The question here is at which strain along [001] under uniaxial stress the minimum direct gap of C (diamond) reaches 7.52 eV, within 0.04 eV. We answer it with PBEsol0 calculations in PySCF. The crystal structures had been relaxed beforehand with PBE. The available settings are limited to 0, +1.5, +3 and +4.5 %.

Our first try is at 0 %, which gives 7.79 eV. The value from the first run, made at one end of the range of settings, is too high. The remaining candidates all lie on one side of it. Taking +3 % next, we get 7.40 eV. A linear estimate from the last two runs points to about +2.1 %. The nearest setting we can use is +1.5 %, and it gives 7.59 eV. The search ends without a match. The target of 7.52 eV falls between the results of the neighbouring settings +1.5 % and +3 %, yet both miss it by more than the tolerance. Of the two, +1.5 % comes closest with 7.59 eV. Drawing a straight line between them puts the target at about +2.1 %.